This section asks what pressure brings the lattice parameter a of Y2C (R-3m) to 3.563 Å. A tolerance of 0.004 Å applies, and the calculations use PBEsol in the unnamed plane-wave code. No settings other than 0, 1.5, 3, 4.5 and 6 GPa can be run.

A first run at 6 GPa gives 3.482 Å. Because pressure usually shortens the lattice parameters, the search can respond to a value that is too low in a definite way. It continues with 3 GPa. That run gives 3.520 Å.

A linear estimate from the last two results points to about -0.4 GPa. The closest setting that can be used is 0 GPa. It yields 3.562 Å. With this value the target is reached within the tolerance. The search is complete.